We looked for a crystal among 10 crystals that contain scandium whose maximum zone-centre phonon frequency without LO shift is 713 cm⁻¹, within 20 cm⁻¹, calculating one candidate at a time using PBEsol in VASP. The table lists the mean nearest-neighbour distance of the candidates, as obtained in earlier calculations.

| candidate | mean nearest-neighbour distance (Å) |
|---|---|
| ScPtSb (half-Heusler) | 2.733 |
| ScAlN2 (P-3m1) | 2.126 |
| YSc2GaN4 (I4/mmm) | 2.175 |
| Sc2PCl3 (P4/mmm) | 2.508 |
| ScIn3Cu4O8 (P2/m) | 1.907 |
| YSc4N5 (R-3m) | 2.266 |
| YScIn2N4 (P4mm) | 2.260 |
| ScGaCu2O4 (P-3m1) | 1.884 |
| ScAu2 (cubic Laves) | 2.872 |
| ScBN2 (P3m1) | 1.688 |

Earlier results for crystals that contain scandium show that those with a larger mean nearest-neighbour distance mostly have a lower maximum zone-centre phonon frequency without LO shift. This guides the choice of the next candidate.

A first calculation for ScBN2 yields a maximum zone-centre phonon frequency without LO shift of 1065 cm⁻¹. Too high, so we looked for a larger mean nearest-neighbour distance. The choice is YSc2GaN4, whose mean nearest-neighbour distance is 2.175 Å, and the result is 518 cm⁻¹. A straight line through the last two results puts the target at a mean nearest-neighbour distance of about 2.001 Å. Of the crystals left, ScIn3Cu4O8 comes nearest (1.907 Å), and it gives 719 cm⁻¹. That settles it. This crystal is the one looked for, after three runs in total.